# Determination of the biaxial strain in the (001) plane at which MnFeCo3Ni3 (P-4m2) attains a specified maximum atomic spin moment

The maximum atomic spin moment of MnFeCo3Ni3 (P-4m2) is to be brought to 2.85 μB, within 0.01 μB, by adjusting the biaxial strain in the (001) plane. Each run is a PBEsol calculation in VASP. The settings open to calculation are restricted to 0, +1.2, +2.4 and +3.6 %.

Starting at 0 %, one obtains 2.73 μB. The search began at the end of the range. That first value was too low. So the remaining settings all lie on one side. Next comes +1.2 %, which gives 2.79 μB. The straight line through the two most recent results meets the target at about +2.4 %. The nearest possible setting is +2.4 %, and it gives 2.86 μB. The result meets the target within the tolerance, and the search stops here, after three runs.